Reaching a target volume per atom in FeCo2NiB2 (Fmm2) by adjusting the biaxial strain in the (100) plane

At what biaxial strain in the (100) plane does the volume per atom of FeCo2NiB2 (Fmm2) come to 8.345 Å³, within 0.010 Å³? Calculations with PBEsol in VASP answer this. The available settings are limited to -3, -2, -1 and 0 %.

The first run, at 0 %, gives 8.494 Å³. Our current value is too high, and stretching a crystal usually gives it more volume. The search therefore moves to -1 %, which gives 8.414 Å³.

A linear estimate from the last two runs points to about -1.9 %. The nearest setting we can use is -2 %, and it gives 8.343 Å³. This is close enough to the target, and no further runs are needed.